**ScAlMgO4 (R3m): biaxial strain in the (0001) plane required for a target band gap**

The biaxial strain in the (0001) plane is sought at which ScAlMgO4 (R3m) has a band gap of 4.298 eV, within 0.008 eV, using calculations with RPBE in ABINIT. All structures used here had previously been relaxed with PBE. Runs could be performed at 0, +0.5, +1 and +1.5 % and at no other settings.

Starting at 0 %, the result is 4.402 eV.

The value from the first run, made at an extreme setting, exceeds the target. With the search thus confined to one side, +0.5 % follows and gives 4.349 eV.

By a linear estimate from the last two runs, the target lies at about +0.98 %. The nearest setting, +1 %, yields 4.297 eV.

With this value inside the tolerance, no further runs are needed.

The following table gives all runs in the order of their execution.

```
strain (%)  band gap (eV)
0                   4.402
0.5                 4.349
1                   4.297
```